**Adjusting the biaxial strain in the (0001) plane to bring HfAsI (P3m1) to a target maximum zone-centre phonon frequency without LO shift**

Aim: find the biaxial strain in the (0001) plane at which HfAsI (P3m1) has a maximum zone-centre phonon frequency without LO shift of 212.39 cm⁻¹ (tolerance 0.90 cm⁻¹). Method: PBE+D3(BJ), run in VASP. Calculations are limited to the settings -2, -1, 0, +1 and +2 %.

At +2 % the result is 204.84 cm⁻¹.

A value below the target at the end of the range leaves only one direction open. The run with +1 % comes next and gives 209.64 cm⁻¹.

Drawing a straight line through the last two points puts the target near +0.4 %. The closest setting on offer is 0 %. Result: 214.34 cm⁻¹.

The target of 212.39 cm⁻¹ lies between the results of the neighbouring settings 0 % and +1 %. Both fall outside tolerance, so the search stops here. 0 % is the nearer, at 214.34 cm⁻¹. A straight line between them meets the target at roughly +0.4 %.